Among 11 tantalum-doped crystals, a crystal with a maximum gap near the Fermi level within 0.100 eV of 1.870 eV is sought. Each candidate is calculated in turn with r2SCAN, using the unnamed plane-wave code. Values of the distance to the site's neighbours for all candidates were available from earlier calculations and are collected below.

| candidate | crystal structure | defect | mean distance to neighbours (Å) |
|---|---|---|---|
| Sr3V2O8 | R-3m | Ta-doped, cell of 26 atoms | 1.836 |
| ZrHfSiGeO8 | I-4 | Ta-doped, cell of 48 atoms | 2.178 |
| SnO2 | Pa-3 | Ta-doped, cell of 24 atoms | 2.018 |
| BaHfN2 | P4/nmm | Ta-doped, cell of 32 atoms | 2.068 |
| InGaZnO4 | R3m | Ta-doped, cell of 28 atoms | 2.033 |
| LaVO4 | P2_1/c | Ta-doped, cell of 24 atoms | 1.859 |
| Ba2ZrO4 | I4/mmm | Ta-doped, cell of 35 atoms | 2.021 |
| Ba3Nb2O8 | R-3m | Ta-doped, cell of 26 atoms | 1.850 |
| Ge | diamond | Ta-doped, cell of 32 atoms | 2.529 |
| LuVO4 | I4_1/a | Ta-doped, cell of 24 atoms | 1.864 |
| MgCdSn2O6 | R3 | Ta-doped, cell of 40 atoms | 2.012 |

Since earlier results for tantalum-doped crystals mostly pair a larger distance to the site's neighbours with a smaller maximum gap near the Fermi level, the candidates are chosen accordingly.

The first candidate is Ta-doped BaHfN2, with a maximum gap near the Fermi level of 1.300 eV.

The value is too low, so we turn to Ta-doped MgCdSn2O6, whose distance to the site's neighbours is smaller at 2.012 Å. Its result is 2.515 eV.

A linear estimate from the last two results places the target near a distance to the site's neighbours of 2.042 Å. The closest remaining candidate is Ta-doped InGaZnO4, at 2.033 Å, with 1.687 eV.

Being below the target, this calls for a smaller distance to the site's neighbours. Ta-doped SnO2, at 2.018 Å, gives 1.849 eV.

With a result inside the tolerance, this is the crystal sought, found after four runs.